**Finding the biaxial strain in the (0001) plane that gives AlIn6Sb7 (R3) a chosen volume per atom**

For AlIn6Sb7 (R3), what biaxial strain in the (0001) plane gives a volume per atom of 34.349 Å³ within 0.090 Å³? Calculations with PBE, done in VASP, will tell us. Runs were not possible at arbitrary settings. We could use -3.6, -2.4, -1.2 and 0 % and no others.

We begin at 0 % and obtain 35.521 Å³.

The result so far is too high. Since stretching a crystal usually gives it more volume, the next setting should lie on the side that corrects this, so we ran -2.4 %, which gave 34.314 Å³.

The value is within the tolerance, which completes the search after two runs.